Among 11 crystals of space group I-42d, one with a volume per atom of 16.7 Å³, within 0.6 Å³, is wanted. The calculations are done with HSE06 in VASP, candidate by candidate.

The following table shows the known mean atomic mass of each candidate.

| candidate | mean atomic mass (u) |
|---|---|
| ZnBeS2 | 35 |
| MgHgSe2 | 96 |
| CdGeAs2 | 84 |
| LiGaS2 | 35 |
| MgGeN2 | 31 |
| MgSiAs2 | 51 |
| CaSiAs2 | 55 |
| CdSnSb2 | 119 |
| SrSiAs2 | 66 |
| ZnSnSb2 | 107 |
| MgGeAs2 | 62 |

Among crystals of space group I-42d, earlier results suggest that the volume per atom is mostly larger when the mean atomic mass is higher. The search makes use of this trend.

The search starts with ZnSnSb2, which gives 31.5 Å³. Since the result is above the target, we look for a lower mean atomic mass. ZnBeS2, at 35 u, gives 16.9 Å³. That is close enough to 16.7 Å³, and the search among the crystals is complete.